## Selecting crystals of three elements by their Young's modulus

Among 11 crystals of three elements, we searched for one with a Young's modulus of 36 GPa to within 9 GPa. Each candidate was calculated in turn with PET-OMat-S as implemented in UPET. The volume per atom of each candidate is known from earlier calculations and is listed below.

```json
[
  {"candidate": "WSi3C4", "structure": "P-43m", "volume per atom (Å³)": 11.32},
  {"candidate": "SiGe6Sn5", "structure": "P31m", "volume per atom (Å³)": 28.43},
  {"candidate": "GaAlSb2", "structure": "P-4m2", "volume per atom (Å³)": 30.14},
  {"candidate": "TaNbC", "structure": "Pm", "volume per atom (Å³)": 14.13},
  {"candidate": "Ag2GeTe3", "structure": "Cmc2_1", "volume per atom (Å³)": 32.29},
  {"candidate": "MnZn2Au", "structure": "P4/mmm", "volume per atom (Å³)": 14.93},
  {"candidate": "Na3BSe3", "structure": "C2/c", "volume per atom (Å³)": 24.38},
  {"candidate": "Al6Pt3Rh", "structure": "P3m1", "volume per atom (Å³)": 16.10},
  {"candidate": "Zr4TiN5", "structure": "R-3m", "volume per atom (Å³)": 11.64},
  {"candidate": "MnCoPt2", "structure": "P3m1", "volume per atom (Å³)": 14.19},
  {"candidate": "Ni2PI", "structure": "P-6m2", "volume per atom (Å³)": 16.77}
]
```

In earlier results for crystals of three elements, crystals whose volume per atom is larger mostly have a lower Young's modulus. We rely on this trend when selecting candidates.

The first calculation, for SiGe6Sn5, gave 81 GPa.

Since the value was above the target, we chose a crystal with a larger volume per atom. The choice was Ag2GeTe3, at 32.29 Å³, which gave 32 GPa.

It is therefore the crystal that was looked for. The search required two runs.